# Finding the pressure at which NbBiC2 (P6_3mc) attains a target minimum direct gap

To find the pressure that gives NbBiC2 (P6_3mc) a minimum direct gap of 1.273 eV within 0.009 eV, I ran a series of HSE06+D3(BJ)-ATM calculations with the unnamed plane-wave code. All structures had first been relaxed using PBE+D3(BJ). I could run the calculations only at the following settings: 0, 0.5, 1 and 2 GPa.

At 0 GPa, the first calculation yielded 1.448 eV. Since the first result, taken at the outermost setting, was too high, only one direction was left to explore. The next run used 0.5 GPa and returned 1.396 eV.

From a straight line through the previous two runs, I estimated about 1.68 GPa. The nearest setting available was 2 GPa, where the value came out as 1.272 eV. With this value inside the tolerance, I ended the search, having made three runs.